We looked for the thickness of a film with (11-20) faces at which the density of states near the Fermi level of NbN (WC type) comes to 0.91 states/eV per atom, allowing a tolerance of 0.02 states/eV per atom. Each run used PW91 in GPAW 26.7.0. The crystal structures were relaxed beforehand with PBE, a different method from the one used for the values here. Calculations are available only at the following settings: 4.4, 5.9, 7.4 and 8.9 Å.

The first run, at 7.4 Å, gives 0.57 states/eV per atom. The value is below the target. With only one point the direction is not yet known, so we tried 4.4 Å next and got 0.91 states/eV per atom. That is close enough to the target of 0.91 states/eV per atom, and the search ends.